# Finding the biaxial strain in the (001) plane that gives BaSrTi2O6 (P4mm) a chosen volume per atom

I tried to determine the biaxial strain in the (001) plane at which BaSrTi2O6 (P4mm) reaches a volume per atom of 13.13 Å³, allowing a deviation of 0.03 Å³. All runs were done with CHGNet 0.3.0 in the chgnet package. I could only run the calculations at -1.5, 0, +1.5 and +3 %.

My first run, at 0 %, gave 12.91 Å³.

The value so far was too low. Since stretching a crystal usually gives it more volume, I moved to +3 %, which gave 13.20 Å³.

One of the runs at 0 % and +3 % was above the target and the other below, so I chose +1.5 % between them and got 13.05 Å³.

So the search ended here. The settings +1.5 % and +3 % are next to each other, and their results bracket 13.13 Å³ without either being close enough. I report +3 % as the closest, with 13.20 Å³. Drawing a straight line between the two results, I estimate that the target would be reached at about +2.3 %.